Determination of the pressure that sets the mean nearest-neighbour distance of La2BeSb2Te (P-6m2)

This search looks for the pressure that gives La2BeSb2Te (P-6m2) a mean nearest-neighbour distance of 2.71 Å, allowing 0.01 Å. All runs are done in the unnamed code with PBE. The settings at which a run can be performed are 0, 1.5, 3 and 6 GPa, and no intermediate values are available.

Run 1 is made at 0 GPa. Result: 2.77 Å. With the result too high, the search turns to the side indicated by physics: pressure usually brings the atoms closer together. Accordingly, 1.5 GPa is run next and returns 2.74 Å. By a linear estimate through the last two points, the target lies at about 3.0 GPa. The next run uses 3 GPa and yields 2.71 Å. That lies within the tolerance, so no further run is needed. Total: three runs.